# Finding the shear strain between [100] and [001] that gives BaGaCuP2 (I-4m2) the wanted mean nearest-neighbour distance

At which shear strain between [100] and [001] does BaGaCuP2 (I-4m2) have a mean nearest-neighbour distance of 2.625 Å? We accept a deviation of 0.001 Å. The calculations use PET-OMat-S in UPET. Only the settings 0, +1.12, +2.25 and +3.38 % can be used for the runs.

Run 1 is at 0 %. We get 2.640 Å. The first setting was at the edge of the range. Its result is too high. The remaining settings all lie on one side of it. Next comes +1.12 %, which gives 2.633 Å.

We draw a straight line through the last two results. It meets the target at about +2.4 %. We run at +2.25 %, the closest setting we have, and get 2.625 Å. We are close enough to 2.625 Å now, so we stop. In total we made three runs.